At which biaxial strain in the (0001) plane does the band gap of GaAlN2 (P3m1) reach 1.947 eV, within 0.020 eV? This is determined by calculations with PBE+D4 in CP2K. The crystal structures had been relaxed beforehand with PBE. Runs are possible only at the following settings: 0, +1.2, +2.4 and +3.6 %.

The first run is made at 0 %. Result: 2.352 eV.

With the first value too high and the first setting already at the edge of the range, all remaining candidates lie on one side. The run at +2.4 % followed, giving 2.159 eV.

Right direction, too short a step. A run further on, at +3.6 %, gives 1.952 eV.

The result lies within the tolerance of the target, so the search was ended after three runs.